The pressure at which the mean nearest-neighbour distance of CdTe (zinc blende) reaches 2.7930 Å, within 0.0040 Å, was sought by calculations at the r2SCAN level with GPAW 26.7.0. Calculations can be performed only at the following settings: 0, 1, 2 and 4 GPa.

A first calculation was made at 0 GPa, yielding 2.8331 Å.

A value that is too high has been obtained up to this point. Since pressure usually brings the atoms closer together, the setting 2 GPa is selected next, and the result is 2.7915 Å. This lies within the tolerance, and the search is ended.